Crystals that contain oxygen screened for bulk modulus

This section searches 10 crystals that contain oxygen for a bulk modulus of 137.77 GPa, within 3.00 GPa. Calculations are done individually with MACE, using MACE-MPA-0+D3(BJ).

Values of formation energy for each candidate, from earlier calculations, are listed below.

| candidate | formation energy (eV/atom) |
|---|---|
| BaZr2PbO6 (Fm-3m) | -3.034 |
| LaYScAlO6 (R3) | -3.638 |
| Zn2Ga3InO8 (Cm) | -1.871 |
| ScInO3 (Pmn2_1) | -2.610 |
| TiSiO4 (Pmmm) | -2.978 |
| Na2TaNbO6 (Fm-3m) | -2.714 |
| MgH2O2 (P-3m1) | -1.950 |
| GaSiO3 (P-31m) | -2.470 |
| YAlO3 (R-3) | -3.408 |
| Ge3SnO7 (C2) | -1.706 |

Earlier results show that bulk moduli of crystals that contain oxygen mostly fall as their formation energies rise. The choice of candidates follows this. Na2TaNbO6 is calculated first and gives 188.16 GPa. The result exceeds the target. The next candidate has a higher formation energy: MgH2O2 (-1.950 eV/atom), which gives 66.26 GPa. From a straight line through the two most recent results, the target lies at a formation energy of about -2.398 eV/atom. The next run is therefore GaSiO3 (formation energy -2.470 eV/atom), giving 145.47 GPa. The search terminates here, after three runs, with no crystal found. The current results, read against the search rule, indicate a formation energy between -2.470 eV/atom and -1.950 eV/atom for the wanted crystal. No remaining candidate has a formation energy within these limits. The closest computed value was 145.47 GPa, for GaSiO3.